## Search for the pressure that sets the maximum zone-centre phonon frequency without LO shift of ZrHfPb2O6 (P4/mmm)

This section searches for the pressure that gives ZrHfPb2O6 (P4/mmm) a maximum zone-centre phonon frequency without LO shift of 821 cm⁻¹, with a tolerance of 3 cm⁻¹. All runs use MACE-MPA-0+D3(BJ), as implemented in MACE 0.3.16. Calculations are available only at 0, 3, 6 and 9 GPa.

At 0 GPa, the first run yields 759 cm⁻¹. With the extreme setting already giving too low a value, only settings in one direction are left to test. Next is 6 GPa, with a result of 802 cm⁻¹.

From a linear estimate through the last two points, the target lies at about 8.7 GPa. The run at the nearest available setting, 9 GPa, gives 822 cm⁻¹. This run is within the tolerance, and the search concludes after three runs.